Search over biaxial strain in the (0001) plane for Sc5In2N7 (R-3m): the density should come to 5.358 g/cm³ within 0.009 g/cm³. Calculations: PBE, VASP. The available settings are 0, +0.75, +1.5 and +2.25 %, and no runs can be made at other values.

Run 1 at 0 % yields 5.478 g/cm³.
So far the result is too high. Because stretching a crystal usually lowers its density, the search moves to +0.75 %. The result there is 5.416 g/cm³.
On a straight line through the last two runs, the target falls at about +1.45 %. The run at +1.5 %, closest to that, gives 5.355 g/cm³.
That is near enough to 5.358 g/cm³, so the search ends after three runs.